The target is a mean nearest-neighbour distance of 2.0745 Å for MgSnO3 (R3m), to within 0.0030 Å. Runs with optB88-vdW in CP2K at different values of the biaxial strain in the (0001) plane are used to locate it. The available settings for this search are -2, -1, 0, +1 and +2 %, so the answer has to be taken from these alone.

Starting at 0 %, we obtain 2.0600 Å.

Because stretching a crystal usually moves its atoms apart, a result that is too low tells us which side of the range to try next. We therefore choose +1 % and obtain 2.0737 Å. Since this matches the target of 2.0745 Å within the tolerance, no further runs are needed.